At which share of Nb replaced by Ta does the density of TiNbAl2 (P4/mmm) reach 6.108 g/cm³, within 0.100 g/cm³? This was determined by r2SCAN calculations in the unnamed code. Only the following settings can be computed: 0, 16.7, 50, 83.3 and 100 %.

A first calculation at 0 % gives a value of 4.929 g/cm³.

With the first run at the outermost setting and its value too low, only settings on the opposite side are left to consider. The next run, at 16.7 %, gives 5.306 g/cm³.

A linear estimate from the last two results places the target near 52 %, so the next run is made at 50 %, yielding 6.060 g/cm³.

This agrees with the target of 6.108 g/cm³ within the tolerance, and the search ends after three runs.